Among 12 crystals that contain zirconium, I looked for one with a maximum zone-centre phonon frequency without LO shift of 327.93 cm⁻¹ (within 20.00 cm⁻¹), calculating candidates one by one with r2SCAN in the unnamed code. Earlier calculations provide the volume per atom for every candidate, as shown in the following table.

```
candidate,structure,volume per atom (Å³)
ZrTi3O8,P2,10.77
ZrCuSi2,P4/nmm,15.47
ZrW3C4,R-3m,10.93
BaZrSeO2,P4/mmm,19.71
ZrIrP2,P4/nmm,15.99
ZrTiZn2O6,R3,10.94
Ba3ZrPb2O9,P-3m1,15.43
Ba2ZrSnO6,Fm-3m,14.46
ZrPdP2,P4/nmm,15.99
Zr2HfSnO8,I-42m,11.33
ZrAl2W3C2,P3m1,14.02
ZrHf2Pb3O9,Pmm2,14.40
```

Earlier results for crystals that contain zirconium show that those with a larger volume per atom mostly have a lower maximum zone-centre phonon frequency without LO shift, and this is used to guide the choice of candidates. The calculation for ZrAl2W3C2, the first candidate, gives 659.16 cm⁻¹. The value is too high. Moving to a larger volume per atom, the next candidate was BaZrSeO2, with 19.71 Å³, and it gave 334.37 cm⁻¹. This is the crystal in question, and the search ends after two runs.